### Screening of films with (0001) faces by net spin moment per atom

Which of 8 films with (0001) faces has a net spin moment per atom of 0.317 μB, within 0.060 μB? The net spin moment per atom is calculated for one candidate at a time, with WC in FLEUR. Before these calculations, the geometries were relaxed with PBE. Known densities of states near the Fermi level from earlier calculations, listed by candidate:

\begin{tabular}{lrrr}
\hline
candidate & crystal structure & film & DOS within 0.2 eV of the Fermi level (states/eV per atom) \\
\hline
Fe3Ni2(0001) & – & 8 Å, Fe at the surface & 1.35 \\
TiAg2(0001) & – & 14 Å, Ti at the surface & 0.89 \\
Al3Fe2(0001) & – & 12 Å, Fe at the surface & 1.13 \\
Fe2Ni2Ru(0001) & – & 8 Å, Ru at the surface & 1.19 \\
Cr2CN(0001) & P-3m1 & 8.1 Å & 0.69 \\
CoCu2(0001) & P-3m1 & 19.0 Å & 0.86 \\
Co(0001) & hcp & 10.1 Å & 0.99 \\
Fe2Ni2W(0001) & – & 8 Å, W at the surface & 1.11 \\
\hline
\end{tabular}

Known trend for films with (0001) faces: density of states near the Fermi level and net spin moment per atom mostly rise together. The choice of candidates follows this.

Al3Fe2(0001) is calculated first. It gives 1.002 μB. That is too high. Next comes a crystal with a lower density of states near the Fermi level: TiAg2(0001), at 0.89 states/eV per atom. It gives 0.296 μB. This crystal fits. The search is complete after two runs.